A search among crystals that contain aluminium for a given band gap

Which of 10 crystals that contain aluminium has a band gap of 4.26 eV, within 0.10 eV? To find out, we calculate the band gap for one candidate after another with PBEsol0 in VASP 6.6.1. The geometries were taken from an earlier relaxation with r2SCAN.

For guidance, the table below gives the known mean atomic mass of each candidate.

| candidate | structure | mean atomic mass (u) |
|---|---|---|
| Al3AsP2 | Imm2 | 36.3 |
| AlGa2In3Sb6 | P31m | 103.5 |
| AlFeBi2O6 | R3 | 59.7 |
| AlGa2In2Sb5 | I-4m2 | 100.5 |
| YAl4Ga3N8 | Cm | 32.4 |
| AlIn2SbAs2 | Cm | 88.0 |
| AlAg2BS4 | I-4 | 47.7 |
| Al2GaSb2As | Imm2 | 73.7 |
| AlGaAg2O4 | P-3m1 | 47.1 |
| AlGa2In2Sb5 | Imm2 | 100.5 |

The choice is guided by a pattern seen in earlier results for crystals that contain aluminium: a higher mean atomic mass mostly comes with a smaller band gap.

1. A first calculation for Al2GaSb2As gives a band gap of 1.89 eV.
2. Because the result is too low, we choose YAl4Ga3N8 next, whose mean atomic mass of 32.4 u is lower. Its value is 4.29 eV.

With this result the search is complete, as this crystal is the one we set out to find.